Among 12 crystals of space group Amm2, one with an effective hole mass of 1.678 mₑ is sought, within 0.060 mₑ. The effective hole mass comes from PBE runs in CP2K, one candidate after the other.

Below is the band gap for each candidate, as found in earlier calculations.

| candidate | band gap (eV) |
|---|---|
| CaHf2SnO6 | 2.89 |
| CaTi2PbSeO5 | 1.17 |
| Ge4Sn2TeSeS4 | 0.57 |
| Y4ZrHfO10 | 4.43 |
| Rb3KNi2O4 | 1.12 |
| SrZr2PbO6 | 3.53 |
| NaScZr2O6 | 3.15 |
| NaZr2BiO6 | 3.15 |
| Ba2TiPbO6 | 0.40 |
| SrTi2PbO6 | 2.32 |
| Al4SbP3 | 0.46 |
| ScBi3Se2O4 | 1.14 |

For crystals of space group Amm2, earlier results link a larger band gap to a larger effective hole mass in most cases, which helps pick the next candidate.

Starting with CaHf2SnO6 gives 0.711 mₑ. Too low. Next comes Y4ZrHfO10, with a larger band gap of 4.43 eV. Result: 1.648 mₑ. A match. Search finished after two runs.